### Screening crystals of space group Fd-3m for a chosen density

Target: a density of 5.45 g/cm³ (tolerance 0.10 g/cm³) among 8 crystals of space group Fd-3m. I run PBE in VASP 6.6.1 on one candidate after another.

The candidates with their known mean atomic mass:

| candidate | mean atomic mass (u) |
|---|---|
| Y2Ti2O7 | 35 |
| Ta2Ge2O7 | 56 |
| GaH3 | 18 |
| Y2Hf2O7 | 59 |
| Gd2Sn2O7 | 60 |
| Y2Zr2O7 | 43 |
| Sn3N4 | 59 |
| ZrTaC2 | 74 |

Earlier results for crystals of space group Fd-3m show that those with a higher mean atomic mass mostly have a higher density. I use this to choose the next candidate.

I start with Y2Ti2O7: 4.88 g/cm³.

That is below the target. I move to a higher mean atomic mass and take Y2Zr2O7 (43 u), which gives 5.34 g/cm³.

Below target, so I go to Ta2Ge2O7, with a higher mean atomic mass of 56 u, and get 7.08 g/cm³.

No match found. I made three runs in total. The data so far and the search rule suggest the crystal should have a mean atomic mass from 43 u to 56 u, but every candidate left untried falls outside that range. The closest was Y2Zr2O7 (5.34 g/cm³).